Which of 10 crystals that contain copper has a maximum zone-centre phonon frequency without LO shift of 497 cm⁻¹, within 20 cm⁻¹? To find out, I calculated the maximum zone-centre phonon frequency without LO shift for one candidate at a time. I used r2SCAN in the unnamed plane-wave code.

For each candidate, the mean nearest-neighbour distance is already known from earlier work. The table shows these values.

```
candidate              mean nearest-neighbour distance (Å)
SrCu2N2 (P2/m)                                       2.037
AlInCu2O4 (P-3m1)                                    1.897
Cu3AsS4 (I-42m)                                      2.268
InCuAu2 (I4/mmm)                                     2.842
Cu2GeSe3 (Imm2)                                      2.386
CuP2 (P2_1/c)                                        2.214
Ti2AlCuO6 (R3)                                       1.898
TaCu2 (Immm)                                         2.591
AlCuRh (half-Heusler)                                2.442
CuPt2 (I4/mmm)                                       2.643
```

The choice of candidate follows earlier results. For crystals that contain copper, the maximum zone-centre phonon frequency without LO shift mostly falls as the mean nearest-neighbour distance rises.

The first candidate is AlInCu2O4. Its maximum zone-centre phonon frequency without LO shift comes out as 762 cm⁻¹. This is too high. The next choice is Cu3AsS4, which has a larger mean nearest-neighbour distance of 2.268 Å. Its result is 331 cm⁻¹. I drew a straight line through the last two results. It meets the target at a mean nearest-neighbour distance of roughly 2.125 Å. SrCu2N2 is nearest to this, with 2.037 Å, and gives 692 cm⁻¹. From the last two results, a straight line points to a mean nearest-neighbour distance near 2.162 Å. Among those left, CuP2 has the closest value, 2.214 Å. The calculation gives 492 cm⁻¹. The target of 497 cm⁻¹ is met within the tolerance. The search over crystals took four runs.